**What biaxial strain in the (0001) plane gives ZnTe (P6_422) the band gap we are after**

At what biaxial strain in the (0001) plane does the band gap of ZnTe (P6_422) reach 0.441 eV, to within 0.020 eV? Calculations with LDA in CP2K answer the question. Only certain settings are open to the calculations here, namely 0, +0.75, +1.5 and +2.25 %.

The first run, at +1.5 %, gives 0.286 eV. Too low, then. Since one result says nothing about the direction of change, a further run follows at +2.25 %, producing 0.149 eV. A linear estimate from the last two runs points to roughly +0.65 %, so the next run is at +0.75 %, the nearest available, giving 0.428 eV. This falls within the tolerance of the target, and the search ends after three runs.